Target mean nearest-neighbour distance for InP (zinc blende): search over share of P replaced by As

For InP (zinc blende), the share of P replaced by As giving a mean nearest-neighbour distance of 2.540 Å within 0.005 Å is located by calculations with PBEsol in GPAW. Runs can be performed at 0, 25, 50, 75 and 100 %, and at no other setting.

The first run, at 100 %, gives 2.632 Å. The first run used the extreme setting at one end of the available range, and its value was already too high. Only settings on one side of it could therefore bring the value down, and the next run used 50 %, which gave 2.572 Å. A straight line through the last two runs reaches the target at about 23 %. The nearest available setting is 25 %, which gives 2.557 Å. The direction was correct but the step too small. Continuing to 0 % gives 2.542 Å. This lies within the tolerance of the target value, and the search ends here.